The volume per atom of In2BSb3 (P-3m1) should reach 23.73 Å³ within 0.04 Å³. The biaxial strain in the (11-20) plane is varied to find the point. Method: PET-OMAD-S, program: UPET 0.3.1. The available settings are -2, -1, 0, +1 and +2 %. No others can be run.

Starting point: 0 %. Result: 23.23 Å³. The value so far is too low. It is known that stretching a crystal usually gives it more volume. So the next setting is +1 %. It gives 23.48 Å³. Drawing a straight line through the two latest runs points to about +2.0 %. So the next run is at +2 %, which gives 23.74 Å³. This is close enough. The search is complete after three runs.